At which strain along [1-100] under uniaxial stress does the uniaxial stress of MnTe (NiAs type) come to -0.60 GPa, within 0.06 GPa? The question was answered with PBE calculations carried out in GPAW. Runs are available at -1, -0.5, +0.5 and +1 % and at no other settings, which means the setting in question can only be one of these.

Starting at +1 %, the calculation gives 0.56 GPa.

It is known that more stretching needs more tensile stress. With the current value too high, this pointed the search toward +0.5 %, and the run there gave 0.28 GPa.

From a straight line through the last two runs, the target should be reached at about -1.07 %. The next run is therefore made at -1 %, the nearest setting available, and gives -0.57 GPa.

This satisfies the tolerance, and the search is complete.